Suppose we want the heat capacity at 300 K of BaF2 (fluorite) to be 23.5 J/(K·mol of atoms), within 0.1 J/(K·mol of atoms). At which pressure does this happen? We find out through calculations with PBEsol, run in Quantum ESPRESSO 7.5. Only 0, 4, 8 and 12 GPa are available as settings for the runs, and any answer must be chosen from among them.

At 0 GPa, the starting point of the search, the result is 23.9 J/(K·mol of atoms). Since the first run sat at the edge of the available settings and its value was too high, all remaining candidates lie on one side. Of these, 8 GPa comes next, and it gives 22.8 J/(K·mol of atoms). A straight line through the last two runs reaches the target at about 2.9 GPa. The nearest setting available is 4 GPa, and it gives 23.3 J/(K·mol of atoms). No setting hits the target 23.5 J/(K·mol of atoms) within the tolerance. It lies between the results for 0 GPa and 4 GPa, two neighbouring settings, and 4 GPa is the nearer of them, with 23.3 J/(K·mol of atoms). A straight line between those two results would meet the target at about 2.7 GPa.

All the runs from this walk-through are gathered in the next table, listed from first to last.

```json
[
  {"pressure (GPa)": 0, "isobaric heat capacity at 300 K (J/(K·mol of atoms))": 23.9},
  {"pressure (GPa)": 8, "isobaric heat capacity at 300 K (J/(K·mol of atoms))": 22.8},
  {"pressure (GPa)": 4, "isobaric heat capacity at 300 K (J/(K·mol of atoms))": 23.3}
]
```